## Finding the pressure that gives LiMnO2 (C2/m) a chosen density

Goal: a density of 4.30 g/cm³ for LiMnO2 (C2/m), within 0.01 g/cm³, by choosing the pressure. Method: PBEsol, run in the unnamed code. Only the settings -2, -1, 0, 0.3, 0.7, 1.5, 3, 5, 7.5 and 10 GPa are open to us.

First run: at 0 GPa, the result is 4.26 g/cm³.

So far the value is too low. We know that pressure raises the density. The search therefore moves to 0.3 GPa. The result is 4.27 g/cm³.

Fitting a straight line to the last two runs gives about 1.20 GPa. So the next run is at 1.5 GPa. It gives 4.32 g/cm³.

By a linear estimate, the target lies at about 1.02 GPa. The nearest setting available is 0.7 GPa, which yields 4.29 g/cm³.

That result is close enough to the target of 4.30 g/cm³. The search stops here.